Searching crystals that contain germanium for a chosen volume per atom

Among 11 crystals that contain germanium, we calculate the volume per atom of one candidate at a time with PBE in VASP, looking for one within 0.40 Å³ of 16.82 Å³.

What we already know is the mean atomic mass of each crystal:

```
candidate           mean atomic mass (u)
NbVW2Si4Ge4 (Pmma)                 76.20
Si2Ge3Pb (Imm2)                    80.21
TaNbGe2 (P4/mmm)                  104.78
TiTaSiGe (Cm)                      82.38
SiGe4C3 (P3m1)                     44.33
HfSiGeSnO8 (P-1)                   43.83
Li2ZnGe (Cmcm)                     37.97
GePb6C5 (Cm)                      114.66
GeSn2Pb3 (Cm)                     155.27
Si4Ge3Sn3 (Imm2)                   68.64
Ge3Sn3C2 (R3m)                     74.76
```

For crystals that contain germanium, earlier results show that mean atomic mass and volume per atom tend to rise together: a higher mean atomic mass mostly means a larger volume per atom. We use this to pick the next candidate. Our first calculation, for Ge3Sn3C2, gives 20.58 Å³. That is too high, so the next pick has a lower mean atomic mass: Si4Ge3Sn3, at 68.64 u. It gives 25.78 Å³. The result for Si4Ge3Sn3 moved away from the target, against the rule of thumb, so the mean atomic mass is not all that counts. The search goes on. Since the result exceeds the target, the next choice is Li2ZnGe, whose mean atomic mass of 37.97 u is lower. It yields 16.96 Å³. That settles it: this crystal is the one we were after.